## Zn5CdSe6 (P3m1): share of Zn replaced by Mg required for a target shear modulus

The aim is the share of Zn replaced by Mg that brings the shear modulus of Zn5CdSe6 (P3m1) to 18.10 GPa, within 0.60 GPa. Calculations with LDA in the unnamed code answer this. Calculations are available only at 0, 20, 60, 80 and 100 %.

The first run, at 80 %, gives 16.45 GPa.

The result is below the target. To find the direction, a second run is made at 20 %, which gives 22.73 GPa.

From a straight line through the last two results, the target lies at about 64 %. We run at 60 %, the nearest setting available, and obtain 18.00 GPa.

The target of 18.10 GPa is thus met within tolerance, after three runs.

The table below gives every run in chronological order.

| share replaced (%) | shear modulus (GPa) |
|---|---|
| 80 | 16.45 |
| 20 | 22.73 |
| 60 | 18.00 |